Here is our question. Which of 10 sheets that contain zirconium has a band gap of 0.753 eV, within 0.030 eV? We calculate the band gap for one candidate at a time, using PBE in CP2K. Before we start, let us look at what is known. Earlier calculations provide the mean nearest-neighbour distance of each candidate. The table lists them.

```json
[
  {"candidate": "Zr2PtSe6", "mean nearest-neighbour distance (Å)": 2.61},
  {"candidate": "ZrMoSe4", "mean nearest-neighbour distance (Å)": 2.62},
  {"candidate": "Zr2TeSe2S", "mean nearest-neighbour distance (Å)": 2.67},
  {"candidate": "Zr4TeSe4S3", "mean nearest-neighbour distance (Å)": 2.64},
  {"candidate": "ZrHfSeO5", "mean nearest-neighbour distance (Å)": 1.95},
  {"candidate": "ZrSnTe2Se2", "mean nearest-neighbour distance (Å)": 2.78},
  {"candidate": "Zr4Te2SeS5", "mean nearest-neighbour distance (Å)": 2.64},
  {"candidate": "LaZrBr2", "mean nearest-neighbour distance (Å)": 2.95},
  {"candidate": "ZrHf2TeSe5", "mean nearest-neighbour distance (Å)": 2.70},
  {"candidate": "Zr4BrN4Cl3", "mean nearest-neighbour distance (Å)": 2.33}
]
```

The mean nearest-neighbour distance is a good guide here. For sheets that contain zirconium, earlier results show that a larger mean nearest-neighbour distance mostly means a smaller band gap. We choose candidates with this in mind. We start with LaZrBr2. The calculation gives 0.000 eV. This falls short of the target. Next we look for a smaller mean nearest-neighbour distance. We take Zr2PtSe6, whose mean nearest-neighbour distance is 2.61 Å. It yields 0.732 eV. Here we have found the crystal we were looking for. No more candidates need checking.